Sought is the one among 13 crystals of space group P3m1 whose volume per atom equals 13.523 Å³ within 0.900 Å³. Each candidate is calculated in turn with PBE using GPAW.

Below, each candidate appears with its known mean atomic mass.

| candidate | mean atomic mass (u) |
|---|---|
| Si5Ge5C2 | 44.0 |
| RuMoN2 | 56.3 |
| In3CuAg2Au9 | 159.8 |
| Hg6TeS5 | 124.3 |
| Zn3HgSe4 | 89.1 |
| MgCd3Te2Se2 | 96.8 |
| Zn6TeSe2S3 | 64.5 |
| ZnCo3Si5 | 42.5 |
| Cs5Ag3 | 123.5 |
| Nb2WCN2 | 68.3 |
| Si3GeC4 | 25.6 |
| VInSnC | 74.1 |
| Ge11Pb | 83.8 |

Guiding the choice is a trend seen in earlier results for crystals of space group P3m1: a higher mean atomic mass mostly goes with a larger volume per atom.

The first candidate is Zn6TeSe2S3, with a volume per atom of 22.737 Å³. Since the result is too high, the next candidate has a lower mean atomic mass. ZnCo3Si5, with 42.5 u, gives 13.310 Å³. With this crystal found, the search is complete after two runs.